Selecting one of the crystals of three elements by its refractive index

To find which of 11 crystals of three elements has a refractive index of 1.71 within 0.05, candidates are calculated one at a time with PBEsol in Quantum ESPRESSO. The following values of band gap come from earlier calculations on the candidates.

| candidate | structure | band gap (eV) |
|---|---|---|
| K4Br3Cl | Im-3m | 4.2 |
| TiRhAs | half-Heusler | 0.8 |
| BaTiF6 | R-3m | 4.5 |
| TiSi2O6 | C2 | 4.3 |
| GeSiC2 | Cm | 2.3 |
| ZnCd2S3 | Cmc2_1 | 1.3 |
| RbKTe | half-Heusler | 2.0 |
| AlBO3 | R-3c | 5.8 |
| KBaF3 | cubic perovskite | 4.4 |
| NaMgF3 | Cmcm | 6.7 |
| KNa3I4 | Pm-3m | 3.4 |

The choice is guided by a trend seen in earlier results for crystals of three elements: those with a larger band gap mostly show a lower refractive index.

The first candidate is KNa3I4, with a refractive index of 1.82. To bring the value down, a crystal with a larger band gap is chosen: K4Br3Cl, at 4.2 eV. It gives 1.71. This is the crystal the search was looking for, found after two runs.